W3MoO12 (I4mm): mean nearest-neighbour distance against pressure

Task: find the pressure at which W3MoO12 (I4mm) has a mean nearest-neighbour distance of 1.803 Å, within 0.001 Å. The runs use HSE06 in VASP. The choice of setting is limited to 0, 3, 6, 9 and 12 GPa.

We begin at 0 GPa and get 1.805 Å. So far the value is too high. Since pressure usually brings the atoms closer together, we move to 6 GPa. The result is 1.800 Å. A straight line through the last two runs reaches the target at about 2.4 GPa. The nearest available setting is 3 GPa. It gives 1.803 Å. Result: 3 GPa gives 1.803 Å. This is close enough to 1.803 Å. In total, three runs were made.

The runs are collected in the following table, in the order they were made.

| pressure (GPa) | mean nearest-neighbour distance (Å) |
|---|---|
| 0 | 1.805 |
| 6 | 1.800 |
| 3 | 1.803 |